**Matching a wanted band gap among crystals of 5 elements**

The task: find, among 11 crystals of 5 elements, a crystal whose band gap comes within 0.10 eV of 0.42 eV. VASP computes one candidate after the other with r2SCAN.

The search can draw on the mean atomic mass, known for all candidates and listed below.

<table>
<tr><th>candidate</th><th>structure</th><th>mean atomic mass (u)</th></tr>
<tr><td>ScAlGaInAs4</td><td>Pm</td><td>69.5</td></tr>
<tr><td>In8CdHgSb8Se2</td><td>Cm</td><td>118.2</td></tr>
<tr><td>Mg2ZnCdSe2S2</td><td>Cm</td><td>56.1</td></tr>
<tr><td>CdHg3TeSeS2</td><td>Amm2</td><td>123.1</td></tr>
<tr><td>AlGaInSbAs2</td><td>Pm</td><td>80.5</td></tr>
<tr><td>SrHf2Si6PbO18</td><td>P312</td><td>39.6</td></tr>
<tr><td>Y2ScAl8InN12</td><td>Cm</td><td>30.1</td></tr>
<tr><td>AlGaIn2Sb2As2</td><td>P-4m2</td><td>90.0</td></tr>
<tr><td>AlGa2Cd3As3Se3</td><td>Cm</td><td>80.4</td></tr>
<tr><td>MgZn2GaInO6</td><td>Pm</td><td>39.6</td></tr>
<tr><td>AlGa2In5Sb5P3</td><td>Pm</td><td>90.1</td></tr>
</table>

Among crystals of 5 elements, a higher mean atomic mass mostly goes with a smaller band gap, according to earlier results. The search uses this to pick its next candidate.

The search starts with ScAlGaInAs4. Its band gap is 0.98 eV.

Since the value lies above the target, we choose AlGaInSbAs2 for its higher mean atomic mass, 80.5 u. Its result is 0.32 eV.

The result meets the target of 0.42 eV, so this crystal is the answer.